We now ask which of 12 crystals of space group P6_3/mmc has a volume per atom of 11.6 Å³, within 0.6 Å³. The volume per atom is calculated with MACE-MPA-0 in MACE, one candidate at a time.

Below, the candidates are listed with their mean atomic mass, which we know beforehand.

| candidate | mean atomic mass (u) |
|---|---|
| GdHgPb | 188 |
| NdAlAu | 123 |
| InAg2 | 110 |
| Mg2AlInO5 | 30 |
| NbCr2 | 66 |
| GaInSe3 | 84 |
| Rh5B4 | 62 |
| Zr2InSi | 81 |
| GdCdHg | 157 |
| ZnPb3 | 172 |
| MnFeSi | 46 |
| SrVS3 | 47 |

To choose among the candidates, we use a trend seen in earlier results for crystals of space group P6_3/mmc: those with a higher mean atomic mass mostly show a larger volume per atom.

1. We start the search with GdCdHg and obtain 25.0 Å³.
2. The result is above the target. We therefore choose a candidate with a lower mean atomic mass, namely SrVS3 at 47 u, and obtain 21.0 Å³.
3. That lies above the target, so we look for a lower mean atomic mass. The choice is Mg2AlInO5, whose mean atomic mass is 30 u, and the result is 11.7 Å³.

This crystal is the one we were looking for, so the search ends here.